Which of these 12 crystals that contain cobalt has a density of states near the Fermi level of 0.79 states/eV per atom, within 0.03 states/eV per atom? We calculate the density of states near the Fermi level one candidate at a time with RPBE in VASP.

This table gives the known mean atomic mass for every candidate.

```
candidate    structure  mean atomic mass (u)
CoW2Si           F-43m                 113.7
Fe2Co3Pd3        P-4m2                  76.0
CoNi2Pt2Si4       P3m1                  75.4
CoRh            P4/mmm                  80.9
Cr2GaCo        Heusler                  58.2
CoB          CsCl type                  34.9
CoAs2             Pnnm                  69.6
Co2RuSi6        I4/mmm                  43.0
AlCo         CsCl type                  43.0
AlGaCo2         P4/mmm                  53.6
Co2Ni2Pt3Ru       P4mm                 115.2
Fe2Co3Ni3        P-4m2                  58.1
```

In earlier results for crystals that contain cobalt, the density of states near the Fermi level was mostly higher where the mean atomic mass was higher. This tells us which candidate to try next. First up is CoB, which gives 0.45 states/eV per atom. Since that is too low, we choose Cr2GaCo, with a higher mean atomic mass of 58.2 u, and obtain 1.22 states/eV per atom. Above the target, so a lower mean atomic mass is next: Co2RuSi6 with 43.0 u. Result: 0.43 states/eV per atom. The linear estimate from the last two results is a mean atomic mass of about 49.9 u. Of those left, AlGaCo2 is nearest at 53.6 u: 0.55 states/eV per atom. Below the target, so a higher mean atomic mass is next: Fe2Co3Ni3 with 58.1 u. Result: 0.79 states/eV per atom. This is the crystal we were after, found after five runs.